The question is which of 8 crystals that contain arsenic has an estimated Vickers hardness of 4 GPa, within 1 GPa. We calculate the estimated Vickers hardness one candidate at a time, with r2SCAN in the unnamed code. Earlier calculations give the volume per atom of each candidate, as listed below.

```
candidate           volume per atom (Å³)
In3BAs2P2 (R3m)                   23.503
Ga5AsP3N (Imm2)                   18.631
Al2B4Sb2As3P (Cm)                 17.898
AlGaInAs3 (P6_3mc)                24.650
Ga4SbAs2P (P-42m)                 23.537
GaIn2As3 (P3m1)                   26.593
AlGa2As3 (I-4m2)                  22.800
Ga5InAs6 (P3m1)                   23.676
```

For crystals that contain arsenic, earlier results suggest that where the volume per atom is larger, the estimated Vickers hardness is mostly lower. That points us toward the next candidate.

We start with Ga4SbAs2P, which gives 7 GPa. Too high. The next candidate, GaIn2As3, has a larger volume per atom of 26.593 Å³ and gives 5 GPa. So this is the crystal in question, and no further candidates need to be checked.